### Which biaxial strain in the (0001) plane gives AlInAsP (R3m) the wanted band gap

To find the biaxial strain in the (0001) plane at which AlInAsP (R3m) has a band gap of 0.744 eV (within 0.005 eV), I ran PBEsol calculations in VASP 6.6.1. Runs are restricted to the following settings: 0, +1, +2 and +3 %.

Starting at +2 %, the result is 0.697 eV. This falls short of the target. A second run at +3 % is needed to see which way to move, and it gives 0.654 eV. A straight line through the last two runs reaches the target at about +0.9 %. The nearest available setting is +1 %, which gives 0.729 eV.

The last step went the right way but not far enough, so the next run is at 0 %, further along. It gives 0.746 eV. That is within the tolerance, so the search stops here. An interpolation between the runs puts the exact value of 0.744 eV at roughly +0.12 %.

The table below lists every run from the steps above in chronological order.

| strain (%) | band gap (eV) |
|---|---|
| 2 | 0.697 |
| 3 | 0.654 |
| 1 | 0.729 |
| 0 | 0.746 |